I search for the strain along [100] under uniaxial stress that brings the density of Ru2Mo (C2/m) to 11.46 g/cm³ ± 0.01 g/cm³, calculating with r2SCAN in the unnamed plane-wave code. The settings I can compute are limited to 0, +1, +2 and +3 %.

My first run is at 0 %. It gives 11.62 g/cm³. Result so far: too high. It is known that stretching a crystal usually lowers its density, which points to +2 %. That run gives 11.52 g/cm³.

Fitting a straight line to the last two runs, I expect the target near +3.2 %. The run at +3 %, the nearest option, gives 11.46 g/cm³. It matches the target of 11.46 g/cm³ within the tolerance. Search complete.